### Biaxial strain in the (001) plane as a control on the minimum optical phonon frequency of Mg2Sn (antifluorite)

Goal: a minimum optical phonon frequency of 196 cm⁻¹ for Mg2Sn (antifluorite), within 1 cm⁻¹, by choice of biaxial strain in the (001) plane. The runs are done with PBEsol in the unnamed plane-wave code. The choice of settings is limited to -1.5, 0, +1.5 and +3 %.

We start at 0 % and obtain 190 cm⁻¹.

The result falls short of the target. A second run at -1.5 % is needed to see the trend, and it yields 196 cm⁻¹.

The deviation from the target of 196 cm⁻¹ is within the tolerance, so no further runs are needed.